At which biaxial strain in the (11-20) plane does HgTe (wurtzite) attain a volume per atom of 34.733 Å³ (tolerance 0.050 Å³)? This is addressed with PET-MAD-S 1.6+D3(BJ) calculations performed in UPET 0.3.1. Calculations are available only at the following settings: -1.5, -0.75, 0, +0.75 and +1.5 %.

At 0 %, the initial calculation yields 34.925 Å³. The current value is too high. Since stretching a crystal usually gives it more volume, the next run uses -1.5 % and gives 34.476 Å³. Taking the last two results as linear gives about -0.64 % for the target. The nearest available setting is -0.75 %, with 34.705 Å³. This meets the target of 34.733 Å³ within tolerance, and the search stops.